Which of 12 crystals of space group P6_3/mmc has a density of 10.0 g/cm³, within 0.3 g/cm³? The density is calculated with revTPSS in VASP, one candidate at a time. The mean atomic mass of each candidate is already known and is listed below.

```
candidate  mean atomic mass (u)
Ta2GaC                      111
Ni3Sn                        74
Ag                          108
CsMgCl3                      53
Nb4AlC3                      54
C                            12
TiC                          30
Cr3Pt                        88
Nb2AlC                       56
Ni2Sn                        79
Ni2Si                        48
Ni2Ge                        63
```

Among crystals of space group P6_3/mmc, a higher mean atomic mass mostly goes with a higher density, as earlier results show. The search uses this to pick candidates. First comes Nb2AlC, whose density is 6.5 g/cm³. Below the target: the next choice is Cr3Pt, with a higher mean atomic mass of 88 u, giving 11.9 g/cm³. The linear estimate from the last two results places the target near a mean atomic mass of 77 u. The closest candidate left is Ni2Sn (79 u), which yields 9.7 g/cm³. This crystal is the one sought, and the search ends.